## Matching a set electronic permittivity within a group of crystals with the rock-salt structure

Which of 8 crystals with the rock-salt structure has an electronic permittivity of 1.9, within 0.1? The electronic permittivity is calculated for one candidate at a time, with r2SCAN+D3(BJ)-ATM in the unnamed plane-wave code. The following table shows the band gap for each candidate, taken from earlier calculations.

```
candidate  band gap (eV)
NaH                 4.45
LiCl                7.43
KF                  6.99
LiH                 3.61
SrO                 3.80
LiF                10.47
CaO                 4.20
MgSe                2.51
```

In crystals with the rock-salt structure, the band gap and the electronic permittivity mostly move in opposite directions, as earlier results show. Those with a larger band gap thus tend to have a lower electronic permittivity. This guided the search. LiCl is calculated first. Its electronic permittivity comes out as 2.9. The result is above the target. So the next candidate has a larger band gap: LiF, at 10.47 eV. It gives 2.0. This crystal is therefore the one sought.